For CdS (zinc blende), the density should come to 5.4 g/cm³, within 0.1 g/cm³. Calculations with PBEsol in Quantum ESPRESSO determine the pressure needed. Calculations are available only at the following settings: 0, 2, 4 and 8 GPa.

At 0 GPa, the result is 4.9 g/cm³.

So far the result is too low. It is known that pressure raises the density. The search therefore continues with 4 GPa and obtains 5.1 g/cm³.

The linear estimate from the last two runs is about 10.0 GPa. We take 8 GPa, the nearest setting available, and obtain 5.4 g/cm³.

This lies within the tolerance of the target, so the search ends after three runs.